Among 11 films with (110) faces, find one with a surface energy of 0.46 J/m² to within 0.07 J/m². Each candidate needs its own PBEsol calculation in GPAW.

Earlier calculations give the mean nearest-neighbour distance of each candidate. They are listed below.

| candidate | crystal structure | film | mean nearest-neighbour distance (Å) |
|---|---|---|---|
| MnGaCo2(110) | Heusler | 8.0 Å | 2.4019 |
| Cs(110) | fcc | 10.7 Å | 5.2768 |
| ZnO(110) | rock salt | 4.5 Å | 2.0805 |
| VNiSi(110) | half-Heusler | 3.8 Å | 2.2526 |
| MnGa(110) | P4/mmm | 5.7 Å | 2.6045 |
| LaVN2F2(110) | Imma | 10.7 Å | 1.8728 |
| LiGaSe2(110) | I-42d | 10.4 Å | 2.4099 |
| MnRh2Sn(110) | Heusler | 6.6 Å | 2.6145 |
| Ga2Cu(110) | antifluorite | 10.2 Å | 2.4876 |
| BaTe(110) | rock salt | 4.9 Å | 3.2851 |
| BaGe5(110) | Imma | 8.4 Å | 2.6846 |

Earlier work on films with (110) faces helps here. In those crystals, the surface energy mostly falls as the mean nearest-neighbour distance rises. So we pick candidates accordingly. Our first choice is Ga2Cu(110). The calculation gives 1.07 J/m². The result is above the target. We move to BaTe(110), with a larger mean nearest-neighbour distance of 3.2851 Å. Its result is 0.47 J/m². That is the crystal we wanted. It took two runs.